We seek the biaxial strain in the (001) plane at which the mean nearest-neighbour distance of TiAl (P4/mmm) comes to 2.74 Å, within 0.01 Å. Each run is a calculation with EAM in LAMMPS 22 Jul 2025. Runs are possible at -3, -1.5, 0, +1.5 and +3 % and at no other setting.

The search starts at -1.5 %, where the value is 2.78 Å.

The current value is too high. Since stretching a crystal usually moves its atoms apart, the setting should move accordingly. The next run uses -3 %. Its value is 2.74 Å. The tolerance is satisfied. The search therefore ends.